### Search over biaxial strain in the (0001) plane for a prescribed mean nearest-neighbour distance in GaBN2 (P3m1)

Calculations with PBEsol in VASP were used to find the biaxial strain in the (0001) plane that brings the mean nearest-neighbour distance of GaBN2 (P3m1) to 1.6701 Å within 0.0006 Å. Within this data set, the setting takes the values -0.8, 0, +0.8 and +1.6 % only.

The first run, at 0 %, gives 1.6663 Å. Because stretching a crystal usually moves its atoms apart and the present value is too low, setting +0.8 % was taken next. It gave 1.6704 Å. This value lies within the tolerance of the target, and the search stops here.